## Finding the share of Ti replaced by Hf that gives TiO2 (P4_2/mnm) its desired band gap

Calculations with PBEsol, performed in the unnamed plane-wave code, are used to locate the share of Ti replaced by Hf at which TiO2 (P4_2/mnm) has a band gap of 1.975 eV, within 0.060 eV. Within this study, a crystal can be computed at 0, 25, 50, 75 and 100 % only.

Starting at 75 % gives a value of 2.645 eV.

Too high, then, though one run cannot tell which way to adjust. A second run at 25 % produces 2.016 eV. This meets the target within the tolerance, and two runs were needed in all.